Goal for NiCuTeSe (R3m): find the pressure at which its density reaches 8.3 g/cm³, within 0.1 g/cm³. We calculate this with PBEsol in SIESTA. The available settings are limited to 0, 4, 8 and 12 GPa, and the answer must be sought among these.

First run at 0 GPa: 7.8 g/cm³. 8 GPa is the next setting to try, since the current value is too low and pressure raises the density. It comes out at 8.3 g/cm³. Close enough to 8.3 g/cm³, so we're done.